### The biaxial strain in the (0001) plane required for a target mean nearest-neighbour distance of AlGa5In2N8 (P3m1)

Calculations with PET-OMAD-S in UPET are used to find the biaxial strain in the (0001) plane that brings the mean nearest-neighbour distance of AlGa5In2N8 (P3m1) to 1.965 Å, within 0.001 Å. Calculations are available only at the following settings: -1.6, -0.8, 0, +0.8 and +1.6 %.

A first run is made at 0 %. It gives 1.958 Å. It is known that stretching a crystal usually moves its atoms apart. As the value is too low, the search moves to +0.8 % and obtains 1.962 Å. A linear estimate from the last two runs points to about +1.40 %. The closest setting available is +1.6 %, which gives 1.965 Å. This is within the tolerance, which ends the search after three runs.